Using MACE-MPA-0 in MACE, we calculate the elastic constant C44 of 9 crystals that contain gallium one at a time until one reaches 18 GPa, within 2 GPa. From earlier calculations, each candidate has the following volume per atom:

| candidate | structure | volume per atom (Å³) |
|---|---|---|
| Ga2AuPd | Heusler | 16.45 |
| Ga4CdCuO8 | F-43m | 11.38 |
| AlGaBi2O6 | R3 | 12.10 |
| NaGaSe2 | I-42d | 27.22 |
| LiGa4Fe6 | R-3m | 13.38 |
| YGaIn2N4 | I4/mmm | 12.77 |
| Y2GaInS6 | P-6m2 | 24.08 |
| GaAs | rock salt | 18.95 |
| LaAl2Ga5O12 | R3 | 10.43 |

Earlier results on crystals that contain gallium point to a trend: where the volume per atom is larger, the elastic constant C44 is mostly lower. This trend guides the choice.

First we calculate GaAs, which gives an elastic constant C44 of 24 GPa. That is too high, so we turn to a crystal with a larger volume per atom: Y2GaInS6, with 24.08 Å³. It gives 30 GPa. The value for Y2GaInS6 departs from the target, against expectation. We keep in mind that the volume per atom is only a guide, and go on. Since the value lies above the target, we move to a larger volume per atom and take NaGaSe2, at 27.22 Å³. It yields 17 GPa. That value matches the target, 18 GPa, and the search ends after three runs.